My goal was a lattice parameter a of 5.0931 Å for NiSi (Pnma), within 0.0040 Å, by adjusting the pressure. I did the calculations in VASP 6.6.1 at the PBEsol level. Any run I do has to be at one of 0, 2, 4 and 8 GPa, as no other settings are possible.

I started at 0 GPa and got 5.1330 Å. The last result was too high, and since pressure usually shortens the lattice parameters, 4 GPa was the sensible next setting. That run gave 5.0956 Å. This is close enough to 5.0931 Å, and the search ended with that run.